**Search over biaxial strain in its plane for a chosen film height of BiSbSe3 (single layer)**

A film height of 6.768 Å, within 0.010 Å, is targeted for BiSbSe3 (single layer) by varying the biaxial strain in its plane. All runs were made in VASP 6.6.1 with r2SCAN. It should be kept in mind that calculations are possible at -1.2, 0, +1.2 and +2.4 % and at no other settings.

Starting at 0 %, the result is 6.932 Å.

Too high a value is obtained. To find the direction, a further run was made at +1.2 %, with a result of 6.846 Å.

A linear estimate from the last two runs puts the target at about +2.3 %. The closest setting available, +2.4 %, was used and gives 6.762 Å.

The target of 6.768 Å is thus met within tolerance, and the search stops here.

All runs described above are listed below in the order in which they were carried out.

```json
[
  {"strain (%)": 0, "height (Å)": 6.932},
  {"strain (%)": 1.2, "height (Å)": 6.846},
  {"strain (%)": 2.4, "height (Å)": 6.762}
]
```